The aim is to find the share of Hf replaced by Ta at which the density of HfB2 (P6/mmm) reaches 11.913 g/cm³, to within 0.050 g/cm³. This is answered with PBEsol calculations in VASP 6.6.1. The available runs are restricted to 0, 25, 50, 75 and 100 %.

At 0 %, the starting point, the result is 11.383 g/cm³.

The first run was made at one end of the range of settings, and its value came out too low. Only settings on one side of it therefore remain, so 50 % was run next, giving 11.914 g/cm³.

This falls within tolerance, so the search is complete after two runs.

An interpolation between runs places the exact value of 11.913 g/cm³ at around 49.9 %.